The goal is to find, among 12 sheets that contain oxygen, one with an electron affinity of 5.27 eV to within 0.10 eV. We compute the electron affinity candidate by candidate, using LDA in GPAW. Just so it's clear where the structures come from, they had been relaxed with rev-vdW-DF2 beforehand, not with the method used for these values. We can write down the band gap for each candidate, since earlier calculations already give it:

```
candidate          form  band gap (eV)
TiGeO3     single layer           1.80
Sn2PbO3    single layer           2.57
GeSnO2     single layer           1.66
MoBr2O2        2 layers           0.93
MgPbO2         4 layers           1.93
PbSeO3         2 layers           3.10
WO2            4 layers           1.09
MoO3           3 layers           1.48
PbHClO     single layer           3.21
BiIO       single layer           1.42
GeSiO3         2 layers           3.14
SnO            2 layers           2.04
```

We can lean on earlier results here. For sheets that contain oxygen, a larger band gap mostly comes with a smaller electron affinity.

Starting with SnO, we get an electron affinity of 3.40 eV. This undershoots. The search turns to WO2, whose band gap is smaller at 1.09 eV. The result is 5.34 eV. So this is the crystal we were looking for.